Which of 16 films that contain gallium has a band gap of 1.436 eV, within 0.060 eV? We calculate the band gap for one candidate at a time with PBE in VASP. Each candidate's mean nearest-neighbour distance has been calculated before, and the values are gathered here.

```
candidate	crystal structure	film	mean nearest-neighbour distance (Å)
Zn3Ga2(10-10)	–	12 Å, Ga at the surface	2.66
YGa2(11-20)	P6/mmm	10.6 Å	2.72
Lu2Al3Ga3(111)	–	10 Å, Al at the surface	2.93
GaAu(001)	–	10 Å, Ga at the surface	2.66
Al2GaIn2Sb5(11-20)	R3m	6.8 Å	2.74
AlGaTlP3(010)	Imm2	6.0 Å	2.42
GaAuTe2(11-20)	R3m	4.5 Å	2.62
GaAlSb2(010)	Cm	8.4 Å	2.76
GaCuO2(11-20)	P6_3/mmc	4.5 Å	1.85
Ga2In3Sb2As3(11-20)	R3m	4.4 Å	2.58
GaN(110)	zinc blende	9.7 Å	1.92
Sc4GaIn(11-20)	P-6m2	7.4 Å	2.93
AlGa2SbP2(100)	I-4m2	6.1 Å	2.43
Sc2GaN3(010)	Immm	4.5 Å	2.14
AlGaCu2O4(010)	C2/m	5.9 Å	1.85
Al2Ga3As3P2(100)	Imm2	6.0 Å	2.40
```

Looking at earlier results for films that contain gallium, a larger mean nearest-neighbour distance usually comes with a smaller band gap. The search makes use of this.

Starting with Al2GaIn2Sb5(11-20), the calculation gives 0.205 eV. Too low, so a smaller mean nearest-neighbour distance is called for. The next choice is GaN(110), at 1.92 Å, and it yields 1.453 eV. This crystal fits the target of 1.436 eV, which ends the search.